Tuning the maximum zone-centre vibration frequency of NbO2 (Cm) by share of O replaced by S

This section records a search for the share of O replaced by S at which the maximum zone-centre vibration frequency of NbO2 (Cm) equals 665.3 cm⁻¹ to within 7.0 cm⁻¹. All runs used rVV10 in the unnamed code. I can only run the calculation at the following settings: 0, 25, 50, 75 and 100 %.

My first run was at 100 %, and the result is 370.2 cm⁻¹. My first run used a setting at one end of the range, and its value came out too low. That leaves only the settings on one side, so I ran 75 % next. It gives 505.4 cm⁻¹. Drawing a straight line through the last two points puts the target at about 45 %. At 50 %, the closest available setting, the result is 535.1 cm⁻¹. Not yet far enough, though in the right direction. At 25 % the result is 647.8 cm⁻¹. Since the step went the right way but stopped short, I continued to 0 %, which gives 684.5 cm⁻¹. The target of 665.3 cm⁻¹ lies between the results for 0 % and 25 %, two neighbouring settings, but neither result is within the tolerance. The closer of the two is 25 %, with 647.8 cm⁻¹. A straight line between the two results reaches 665.3 cm⁻¹ at about 13 %.